# On the biaxial strain in the (11-20) plane required for a given Fermi velocity of NbTe (NiAs type)

For NbTe (NiAs type), the biaxial strain in the (11-20) plane is sought at which the Fermi velocity comes to 3.4 ×10⁵ m/s, within 0.1 ×10⁵ m/s. Each run is a calculation with PBEsol in GPAW. Prior to these calculations, all structures were relaxed with r2SCAN. The set of settings at which calculations were possible is limited to -1, 0, +1 and +2 %.

At 0 %, the initial run yields 3.9 ×10⁵ m/s. The result exceeds the target, but one run alone does not show which way to move. A second run at +2 % gives 3.4 ×10⁵ m/s. Since this agrees with the target of 3.4 ×10⁵ m/s to within the tolerance, the search concludes after two runs.